Calculations with MACE-MPA-0 in MACE are used to find a suitable biaxial strain in the (11-20) plane for LaCeCu2Sn2 (P-3m1). The target is a mean nearest-neighbour distance of 2.8773 Å. The tolerance is 0.0010 Å. Runs are possible only at the following settings: -1.5, 0, +1.5 and +3 %.

Run one uses 0 %. It yields 2.8707 Å. The current value is too low. It is known that stretching a crystal usually moves its atoms apart. The search therefore moves to +3 %, which gives 2.8767 Å. The target of 2.8773 Å is reached within the tolerance. The search stops after two runs.